This section searches 15 crystals that contain barium for one with a Young's modulus of 81.85 GPa. A deviation of 9.00 GPa is allowed. Each candidate is calculated separately with WC in SIESTA. Earlier calculations provide the formation energy of all candidates. These values are listed below.

<table>
<tr><th>candidate</th><th>structure</th><th>formation energy (eV/atom)</th></tr>
<tr><td>Ba2TiPbO6</td><td>Fm-3m</td><td>-2.67</td></tr>
<tr><td>BaTi2SnO6</td><td>Amm2</td><td>-2.89</td></tr>
<tr><td>BaLi2O2</td><td>I4_1/amd</td><td>-2.09</td></tr>
<tr><td>BaLi2Se2</td><td>I4/mmm</td><td>-1.68</td></tr>
<tr><td>BaCu2Se2</td><td>I4/mmm</td><td>-0.92</td></tr>
<tr><td>BaSrHf2O6</td><td>Fm-3m</td><td>-3.58</td></tr>
<tr><td>BaTiO3</td><td>cubic perovskite</td><td>-3.39</td></tr>
<tr><td>BaSrTiSnO6</td><td>F-43m</td><td>-2.86</td></tr>
<tr><td>BaPbF6</td><td>R-3m</td><td>-2.77</td></tr>
<tr><td>BaAg2Se2</td><td>I4/mmm</td><td>-0.96</td></tr>
<tr><td>BaIn3</td><td>Cu3Au type</td><td>-0.34</td></tr>
<tr><td>BaAu2O2</td><td>I4_1/amd</td><td>-1.19</td></tr>
<tr><td>Ba2BiSbCl2O4</td><td>Amm2</td><td>-2.18</td></tr>
<tr><td>BaSnO3</td><td>cubic perovskite</td><td>-2.33</td></tr>
<tr><td>BaZrO3</td><td>cubic perovskite</td><td>-3.54</td></tr>
</table>

We use a trend to guide the search. For crystals that contain barium, earlier results link a higher formation energy to a lower Young's modulus in most cases. The first crystal to be calculated is BaTiO3. It gives 284.21 GPa. Since the value is too high, the search moves to a higher formation energy. The next candidate is BaAg2Se2, with -0.96 eV/atom. It gives 61.61 GPa. From the last two results, a straight line points to a formation energy near -1.18 eV/atom. Among those left, BaAu2O2 has the closest value, -1.19 eV/atom. The calculation gives 49.63 GPa. The result for BaAu2O2 is further from the target than before. The rule of thumb predicted the opposite. So the formation energy does not explain everything. The search continues from here. Since the value is too low, the search moves to a lower formation energy. The next candidate is BaLi2Se2, with -1.68 eV/atom. It gives 63.82 GPa. I drew a straight line through the last two results. It meets the target at a formation energy of roughly -2.30 eV/atom. BaSnO3 is nearest to this, with -2.33 eV/atom, and gives 241.95 GPa. A linear estimate from the last two results gives a formation energy of about -1.75 eV/atom. The closest remaining candidate is BaLi2O2, at -2.09 eV/atom. Its result is 78.59 GPa. The target of 81.85 GPa is met within the tolerance. The search over crystals took six runs.